To find the strain along [1-100] under uniaxial stress at which GaAlN2 (R3m) attains a phonon-limited hole mobility at 300 K along the stress of 79.80 cm²/(V s), within 6.00 cm²/(V s), we performed a series of PBEsol calculations with Quantum ESPRESSO 7.5. Mobilities combine HSE06 bands (VASP) with GGA electron–phonon couplings (Quantum ESPRESSO). Since runs are possible only at -1, -0.5, 0, +0.5 and +1 %, the answer is restricted to these values.

We began at -1 %, where the calculation yields 179.21 cm²/(V s). With the first run at the edge of the range giving too high a value, the search could continue in one direction only, and the run at -0.5 % then gave 131.56 cm²/(V s). Drawing a straight line through the last two points suggests that the target is reached at roughly +0.04 %. At the nearest available setting, 0 %, the calculation yields 83.22 cm²/(V s). This is close enough to the target of 79.80 cm²/(V s) to fall within the tolerance, which ended the search.

The runs described above are summarized in the following table in the sequence in which they were made.

```
strain (%),phonon-limited hole mobility at 300 K along the stress (cm²/(V s))
-1,179.21
-0.5,131.56
0,83.22
```